Among 11 crystals that contain antimony, we want one with a longitudinal speed of sound of 2.949 km/s, accepting a deviation of up to 0.040 km/s. The candidates are run one by one with PET-MAD-S 1.6 in UPET 0.3.1. Below is the mean atomic mass of each candidate, which is available before any of the new calculations.

| candidate | mean atomic mass (u) |
|---|---|
| Al4Ga2Sb5As (Cm) | 78 |
| In2SbP (R3m) | 96 |
| ZnGaCuSb2 (Pmmm) | 88 |
| In3SbAsP (Imm2) | 95 |
| Cu3SbTe4 (C2/m) | 103 |
| In8Sb3P5 (Pm) | 90 |
| AlGa2Sb3 (I-4m2) | 89 |
| Al3Ga4InSb8 (R3m) | 91 |
| Cu12Sn3Sb (Fmm2) | 78 |
| LiSbSe2 (R-3m) | 72 |
| GeSnBi2Sb2Te8 (C2/m) | 134 |

For crystals that contain antimony, previous results suggest that the mean atomic mass and the longitudinal speed of sound tend to move in opposite directions: a higher mean atomic mass mostly means a lower longitudinal speed of sound. The search makes use of this.

1. A first run for ZnGaCuSb2 yields 3.320 km/s.
2. The result is above the target, which points to a crystal with a higher mean atomic mass. Next is Cu3SbTe4 (103 u), giving 3.259 km/s.
3. That is too high, so the next candidate should have a higher mean atomic mass. We chose GeSnBi2Sb2Te8, whose mean atomic mass is 134 u, and it gives 2.968 km/s.

This crystal meets the target within the tolerance, so no further candidates were needed after three runs.